## Finding the biaxial strain in the (001) plane that gives In3Sb2As (I-4m2) a target mean nearest-neighbour distance

At what biaxial strain in the (001) plane does the mean nearest-neighbour distance of In3Sb2As (I-4m2) reach 2.761 Å, to within 0.001 Å? This is answered with a series of PET-MAD-S 1.6 calculations in UPET. The permitted settings are fixed at 0, +0.75, +1.5 and +2.25 %, and no other values can be requested.

The search begins with a run at 0 %. The result is 2.748 Å.

At this point the result is too low. It is known that stretching a crystal usually moves its atoms apart, so the search moves to +0.75 %, obtaining 2.754 Å.

A linear estimate from the last two results puts the target at roughly +1.63 %, so the next run is at +1.5 %. It gives 2.761 Å.

This meets the target of 2.761 Å within the tolerance, which concludes the search.

The table below lists every run described above, in the order in which it was carried out.

```
strain (%)  mean nearest-neighbour distance (Å)
0                                         2.748
0.75                                      2.754
1.5                                       2.761
```